Locating a desired value of ionisation energy among films with (100) faces that contain fluorine

Which of 11 films with (100) faces that contain fluorine comes to an ionisation energy of 5.628 eV, within 0.200 eV, was determined through successive r2SCAN calculations in VASP 6.6.1, one candidate per run.

The band gap of each candidate is known from earlier calculations and is listed in the following table.

| candidate | crystal structure | film | band gap (eV) |
|---|---|---|---|
| SrBrF(100) | P4/nmm | 6.3 Å | 4.43 |
| YOF(100) | P4/nmm | 7.6 Å | 4.55 |
| SrZnAsF(100) | P4/nmm | 8.1 Å | 1.42 |
| BaSrF4(100) | P4/nmm | 6.3 Å | 6.02 |
| KHF2(100) | I4/mcm | 5.6 Å | 7.92 |
| CaZnBiF(100) | P4/nmm | 4.2 Å | 0.44 |
| SrAgSF(100) | P4/nmm | 6.1 Å | 0.95 |
| BaCdAsF(100) | P4/nmm | 4.4 Å | 1.09 |
| BaClF(100) | P4/nmm | 4.4 Å | 6.32 |
| BaCdSbF(100) | P4/nmm | 4.6 Å | 0.96 |
| NaBF4(100) | Cmcm | 10.2 Å | 8.96 |

In earlier results for films with (100) faces that contain fluorine, the band gap and the ionisation energy mostly rise together, and this relation guided which candidate came next.

The search begins with BaSrF4(100), which gives 6.487 eV. Too high a value calls for a smaller band gap, so YOF(100), with 4.55 eV, follows and gives 5.507 eV. Its result meets the target of 5.628 eV within the tolerance, which identifies it as the crystal sought.